Which biaxial strain in the (0001) plane gives AlCu6Ir (R-3m) a volume per atom of 12.554 Å³? We accept any result within 0.030 Å³. To find out, we run MACE-MPA-0 calculations in MACE 0.3.16. Only the following settings can be chosen for a run: -3, -2, -1 and 0 %.

The first run is at 0 %. It gives 12.645 Å³.

The current value is too high. Here the physics helps, since stretching a crystal usually gives it more volume. The next setting is therefore -1 %. It gives 12.474 Å³.

No setting hits the target this time. The neighbours -1 % and 0 % give results on either side of 12.554 Å³. Neither is within the tolerance. The nearer one is -1 %, at 12.474 Å³. If we join the two results with a straight line, it reaches the target at about -0.5 %.